The task is to find, among 9 crystals that contain indium, one with a volume per atom of 12.156 Å³ within 0.400 Å³. Each candidate is calculated in turn with r2SCAN in VASP.

Each candidate's mean atomic mass is listed here:

```
candidate	structure	mean atomic mass (u)
Y2Sc2AlInN6	Cm	41.1
La4MgIn3Ag8	Pm-3m	111.7
Al3InP4	Pm	40.0
Ga2In2SbAs3	Pmm2	89.5
In3AsP2	Pmm2	80.2
InC	P6_3/mmc	63.4
AlGa2In2As5	Cm	77.1
Al2In4B2Sb3As5	C2	79.7
In2PN	P3m1	68.7
```

Since earlier results for crystals that contain indium mostly pair a higher mean atomic mass with a larger volume per atom, this trend directs the search.

The first candidate is La4MgIn3Ag8, with a volume per atom of 23.400 Å³.

That is too high, so a crystal with a lower mean atomic mass comes next: InC, with a mean atomic mass of 63.4 u. It gives 16.261 Å³.

To bring the value down, Y2Sc2AlInN6 is taken next, since its mean atomic mass is lower (41.1 u). The result is 12.281 Å³.

Since this result meets the target within the tolerance, this crystal is the answer.